To find a crystal among 11 crystals that contain hafnium whose volume per atom is 11.732 Å³, within 0.300 Å³, we run LDA calculations in GPAW for one candidate at a time.

We already know the mean atomic mass of every candidate, as the table below shows.

| candidate | structure | mean atomic mass (u) |
|---|---|---|
| HfTiO4 | I-4m2 | 48 |
| LuZrHf2 | Pmm2 | 156 |
| YHfC2 | R-3m | 73 |
| HfO2 | P2_1/c | 70 |
| Hf3NbC4 | Pm-3m | 85 |
| Hf3TiO8 | Pmmm | 59 |
| HfWSiC | R3m | 101 |
| ZrHfAs4 | Pmn2_1 | 95 |
| HfBe2 | P6/mmm | 66 |
| HfNbC2 | I4_1/amd | 74 |
| HfO2 | Pca2_1 | 70 |

The choice is guided by a trend seen in earlier results for crystals that contain hafnium: a higher mean atomic mass mostly comes with a larger volume per atom.

The search opens with HfNbC2, whose volume per atom is 11.341 Å³. This is too low, so we turn to a crystal with a higher mean atomic mass: Hf3NbC4, with 85 u. It gives 11.661 Å³. It matches the target of 11.732 Å³, and the search stops with this crystal.